### Solving for share of Al replaced by In: the lattice parameter a of NbAl3 (I4/mmm)

Which share of Al replaced by In yields a lattice parameter a of 3.883 Å (within 0.001 Å) for NbAl3 (I4/mmm)? We answer with PET-OMat-S calculations in UPET 0.3.1. Only 0, 2.08, 3.7 and 6.67 % are available as settings for the runs.

The search begins at 0 %, which gives 3.857 Å. The first run uses the extreme setting and gives a value that is too low. Only settings on one side remain, so the search moves to 3.7 %, which gives 3.872 Å. Through the last two results, a straight line hits the target near 6.4 %. At 6.67 %, the nearest setting we can use, we get 3.883 Å. The result meets the target 3.883 Å within the tolerance, and we stop here after three runs.